Which biaxial strain in the (100) plane gives AlIn3Sb2As2 (C2) a minimum direct gap of 0.349 eV within 0.010 eV? Runs with r2SCAN in GPAW answer this. Runs are possible only at -1.6, -0.8, 0, +0.8 and +1.6 %.

First run at 0 % gives 0.492 eV.

The result is too high, but a single run does not give the direction. At +1.6 %: 0.347 eV.

The search is complete after two runs, as this result lies within tolerance.